To find a volume per atom of 31.67 Å³, within 0.40 Å³, among 17 crystals of space group R3m that contain bismuth, I ran PBEsol calculations in the unnamed code for one candidate after another.

Below, the candidates are listed with their mean atomic mass, known in advance.

| candidate | mean atomic mass (u) |
|---|---|
| AlInBiP | 95.44 |
| GaCdBiTe | 129.68 |
| AlGa3Bi4 | 134.01 |
| BiSb7 | 132.66 |
| Bi7Sb | 198.08 |
| AlCdBiTe | 118.99 |
| Tl3BiSe3 | 151.29 |
| Ga4In4BiSb3As4 | 100.76 |
| Al2BiP | 73.48 |
| In2BiSb | 140.09 |
| Al2BiSb | 96.18 |
| Ga4In4Bi4SbAs3 | 120.04 |
| InBiSbAs | 130.12 |
| Ga2BiSb | 117.55 |
| CaBiCN | 68.77 |
| Li4Ag2PbBi | 82.46 |
| Ga2In2Bi2SbAs | 122.97 |

For crystals of space group R3m that contain bismuth, previous results indicate that the mean atomic mass and the volume per atom tend to rise together: where the mean atomic mass is higher, the volume per atom is mostly larger as well. This informs the order of candidates.

The first candidate is GaCdBiTe, with a calculated volume per atom of 32.90 Å³.

Since the result is above the target, I chose a crystal with a lower mean atomic mass, namely Ga4In4Bi4SbAs3 (120.04 u), which gave 30.89 Å³.

A linear estimate from the last two results points to a mean atomic mass near 123.78 u. The closest remaining candidate is Ga2In2Bi2SbAs, at 122.97 u, which gives 31.71 Å³.

This crystal is accordingly the one that was being looked for, and no further candidates need to be examined.